In this part we want to find which of 13 crystals that contain germanium has a density of 3.642 g/cm³, within 0.200 g/cm³. The density is calculated for one candidate at a time with PBE+D3(BJ) in GPAW. To guide the search, the table shows the known mean atomic mass of each candidate.

| candidate | structure | mean atomic mass (u) |
|---|---|---|
| ZrGePb2O6 | Amm2 | 67.4 |
| CdGeI4 | Pm | 115.4 |
| GeSn3S8 | I-42m | 57.1 |
| Ge4SeS7 | P3m1 | 49.5 |
| MgGeN2 | P3m1 | 31.2 |
| GeTe2 | P4_2/nmc | 109.3 |
| GeSn2Te3SeS2 | P3m1 | 92.9 |
| MoGeN2F4 | Amm2 | 34.1 |
| ZrGePb2O6 | Pmm2 | 67.4 |
| GeO2 | P4_12_12 | 34.9 |
| SiGeN2O | Cc | 28.9 |
| TaInGe2Te8 | Cm | 121.8 |
| GePbAs2 | P3m1 | 107.4 |

To pick candidates, we used a trend from earlier results for crystals that contain germanium. There, a higher mean atomic mass mostly comes with a higher density.

The first candidate is CdGeI4, and its density comes out as 5.430 g/cm³. The result is too high. ZrGePb2O6 (Amm2), with a mean atomic mass of 67.4 u, is a candidate with a lower mean atomic mass, and it gives 8.146 g/cm³. This goes against the rule of thumb: ZrGePb2O6 (Amm2) takes us further from the target. Clearly the mean atomic mass does not decide everything, so we continued. To bring the value down, the search moves to a lower mean atomic mass and takes SiGeN2O (28.9 u), which gives 3.733 g/cm³. So this is the crystal we were looking for.